# Which biaxial strain in the (0001) plane gives Sn3TeSe5 (R3) the wanted volume per atom

For Sn3TeSe5 (R3), the biaxial strain in the (0001) plane giving a volume per atom of 27.82 Å³ within 0.02 Å³ is sought by calculation (rVV10, the unnamed code). Runs can be set up at -1.5, -0.75, 0, +0.75 and +1.5 %. Intermediate settings are not possible.

Initial setting +0.75 %. Result: 28.19 Å³. With the value too high, 0 % is taken next, since stretching a crystal usually gives it more volume. Obtained: 28.14 Å³. Not yet far enough. Continuing in the same direction to -1.5 % gives 27.81 Å³. The target was 27.82 Å³, and this result is within tolerance. Done.